Goal: a volume per atom of 14.680 Å³ for SrSb2O6 (P-31m), within 0.030 Å³, set by biaxial strain in the (0001) plane. All runs are PBE calculations in Quantum ESPRESSO. Runs are possible only at -3.6, -2.4, -1.2 and 0 %.

Starting at 0 % gives 15.078 Å³. Stretching a crystal usually gives it more volume. As the value is too high, -1.2 % is the next setting to try. It gives 14.885 Å³. A straight line through the last two runs reaches the target near -2.5 %. The nearest available setting, -2.4 %, gives 14.692 Å³. This is close enough to 14.680 Å³. The search is complete.